We want the minimum direct gap of MgS (rock salt) to equal 4.349 eV, within 0.050 eV. The setting we vary is the pressure. Each run is an LDA calculation in GPAW 26.7.0. Keep in mind that only a few settings are available. They are 0, 3, 6, 9 and 12 GPa.

Let us start with 0 GPa. The result is 3.841 eV.
A result that is too low at the outermost setting leaves only one direction open. The subsequent run therefore used 6 GPa, for which the value was 4.383 eV.
That is what we wanted. The target of 4.349 eV is reached within the tolerance, and the search ends after two runs.
For a finer answer, interpolate between the runs. This gives about 5.62 GPa for exactly 4.349 eV.